Calculations with PBEsol in VASP 6.6.1 are used to find the biaxial strain in the (0001) plane that gives Ga5As4P (R3m) a volume per atom of 22.676 Å³, with a tolerance of 0.030 Å³. Runs are available at 0, +0.5, +1 and +1.5 % and at no intermediate or further settings.

The run at 0 % is the first and gives 22.137 Å³. So far the result is too low. From physics, stretching a crystal usually gives it more volume. Accordingly, +1 % was run next, and it gave 22.484 Å³.

The straight line through the two most recent results crosses the target at about +1.55 %. At +1.5 %, the nearest setting available, the result is 22.660 Å³. This is within the tolerance, so the search ends after three runs.